We want the volume per atom of CsRbSnI6 (F-43m) to come to 43.188 Å³, give or take 0.090 Å³, and we look for the biaxial strain in the (111) plane that does this. Each run is a PBEsol calculation in the unnamed code. Our choice is restricted to -1.5, -0.75, 0, +0.75 and +1.5 %, because these are the only settings at which a run can be done.

The first run, at -0.75 %, gives 41.848 Å³. At this point the value is too low. Recall that stretching a crystal usually gives it more volume. Following this, we move to 0 %, which gives 42.299 Å³.

From the last two runs, a straight line suggests +1.48 %. We take the nearest available setting, +1.5 %, and obtain 43.192 Å³. With this, we are within the tolerance of the target, and no further runs are needed.